For Fe2WMoO8 (P2), the biaxial strain in the (010) plane is sought at which the volume per atom equals 11.60 Å³ within a tolerance of 0.02 Å³. The volume per atom is calculated with PET-OMat-S using UPET 0.3.1. Calculations are available only at -1.6, -0.8, 0, +0.8 and +1.6 %.

The first run, at 0 %, gives 11.70 Å³. The value obtained so far is too high. Since stretching a crystal usually gives it more volume, the next setting is −0.8 %, which gives 11.61 Å³. With this result inside the tolerance, the search is complete after two runs.